Calculations with PBE in GPAW 26.7.0 are used to search 12 crystals that contain zinc for a band gap of 2.1 eV, within 0.1 eV. One candidate is calculated at a time.

The mean atomic mass of each candidate is already known and is listed below.

| candidate | structure | mean atomic mass (u) |
|---|---|---|
| Ca4ZnO5 | I4/m | 31 |
| MgZn2S3 | Pmm2 | 42 |
| CsRbCaZnBr6 | F-43m | 80 |
| Zn3As2 | Ia-3 | 69 |
| ZnCdHg4Te4S2 | P3m1 | 130 |
| MgZn2Te3 | Imm2 | 90 |
| Zn3Ge3As4F4 | Imm2 | 56 |
| MnZnS2 | Cm | 46 |
| Mg3Zn4CdS8 | Pm | 44 |
| Zn2Cd2Se3S | Fmm2 | 78 |
| ZnCdSeS | I2_12_12_1 | 72 |
| MgZnF4 | Cmmm | 28 |

Previous results for crystals that contain zinc suggest that a higher mean atomic mass is mostly accompanied by a smaller band gap. The next candidate is chosen on this basis. The initial candidate is Zn2Cd2Se3S, which gives 0.8 eV. To raise the result, the next crystal has a lower mean atomic mass: Zn3Ge3As4F4, at 56 u. Its calculation gives 0.0 eV. The result for Zn3Ge3As4F4 moved away from the target, contrary to the rule of thumb. This indicates that the mean atomic mass is not the sole factor. The search continues. With the result too low, a candidate with a lower mean atomic mass is selected, namely MgZnF4 at 28 u. It yields 4.8 eV. Drawing a straight line through the two most recent results gives a mean atomic mass of roughly 44 u. Among those left, Mg3Zn4CdS8 (44 u) is nearest and yields 2.2 eV. The search is therefore complete, with this crystal as the result after four runs.